Goal of this workflow: a lattice parameter c of 8.808 Å (within 0.003 Å) for Si2GeSnO8 (Pm), reached by adjusting the pressure. Each run is a rigid-ion Morse calculation in LAMMPS. The settings available for a run are 0, 2.5, 5 and 7.5 GPa, and nothing in between.

We start at 0 GPa and get 8.834 Å.

The current result is too high. It is known that pressure usually shortens the lattice parameters, so the search continues with 5 GPa. This gives 8.785 Å.

Going by a straight line through the two latest results, the target should be at roughly 2.7 GPa. So we take 2.5 GPa, the nearest available, and obtain 8.810 Å.

The result falls within the tolerance, which completes the search.